### Finding the biaxial strain in the (0001) plane that gives WTeSe (P-3m1) a set band gap

The band gap of WTeSe (P-3m1) depends on the biaxial strain in the (0001) plane. We look for the setting that gives 0.601 eV, within 0.005 eV. Each run uses LDA in Quantum ESPRESSO 7.5. Before these calculations we relax all structures with r2SCAN+D3(BJ). Only a fixed set of settings is available: -1, 0, +1 and +2 %.

Run one uses 0 % and yields 0.572 eV. The value is too low. One run does not show which way to go, so we try +2 %. It gives 0.492 eV. We draw a straight line through the last two results. It hits the target near -0.7 %. We run at -1 %, the closest setting, and get 0.601 eV. We are within the tolerance now, and the search stops after three runs.